Among 8 crystals that contain cadmium, we look for one with a maximum zone-centre phonon frequency without LO shift of 244 cm⁻¹, to within 50 cm⁻¹. Each candidate is calculated in turn, with GFN1-xTB in tblite 0.8.0. From earlier calculations we already know the bulk modulus of each candidate:

| candidate | structure | bulk modulus (GPa) |
|---|---|---|
| Be4CdTe5 | I-4m2 | 75.56 |
| NaCdC12 | P6/mmm | 108.91 |
| LiCdC12 | P6/mmm | 114.00 |
| MgGa4CdO8 | F-43m | 92.17 |
| CdAg6Cl8 | Fm-3m | 55.46 |
| CdPb5Se6 | C2/m | 45.55 |
| CdPb4Se5 | I4/mmm | 75.24 |
| ZnGa4CdO8 | C2/m | 97.09 |

The choice is guided by earlier results for crystals that contain cadmium, in which those with a higher bulk modulus mostly have a higher maximum zone-centre phonon frequency without LO shift. The first candidate is Be4CdTe5, and its maximum zone-centre phonon frequency without LO shift comes out as 635 cm⁻¹. Above the target, so we choose CdAg6Cl8, whose bulk modulus of 55.46 GPa is lower, and obtain 236 cm⁻¹. That is within the tolerance, so the search is over.